# Search over share of I replaced by F for a target lattice parameter a in KI (rock salt)

The task was to find the share of I replaced by F at which the lattice parameter a of KI (rock salt) reached 7.03 Å, within 0.09 Å. This was determined with PET-OMAD-S calculations in UPET 0.3.1. Runs were restricted to 0, 25, 50, 75 and 100 %.

The starting point was 75 %. The result was 6.08 Å. This was too low. With only one run, the direction was not yet known, so a second run was made at 25 %. It gave 6.78 Å. The last two runs, joined by a straight line, indicated about 7 %. At 0 %, the closest available, the result was 7.01 Å. The result met the target of 7.03 Å within the tolerance, so no further runs were made.